On the biaxial strain in the (110) plane required for a given volume per atom in Al2Pt (antifluorite)

The question addressed here is what biaxial strain in the (110) plane gives Al2Pt (antifluorite) a volume per atom of 17.767 Å³, allowing a deviation of 0.010 Å³. It is answered by calculations with PBE in CP2K 2026.2. Runs can be carried out at 0, +0.8, +1.6 and +2.4 % and at no other settings.

A first calculation at +1.6 % gives a value of 17.706 Å³.

So far the value is too low. It is known that stretching a crystal usually gives it more volume. The search therefore continues with +2.4 %, and the result is 17.772 Å³.

This result is close enough to the target, within the stated tolerance, and the search ends at this point.